The task is to determine the biaxial strain in the (0001) plane that brings the minimum direct gap of Sc3AlGa2N6 (P3m1) to 2.392 eV within 0.030 eV. All runs use PBE in VASP 6.6.1. Runs are available only at the following settings: -1.5, 0, +1.5 and +3 %.

At 0 %, the first result is 2.556 eV. The result is above the target. A second run at +3 % is needed to see which way to go, and it gives 2.077 eV.

Drawing a straight line through the last two points puts the target near +1.0 %. The run at +1.5 %, the closest available setting, gives 2.411 eV. The target of 2.392 eV is met within tolerance, and the search stops here.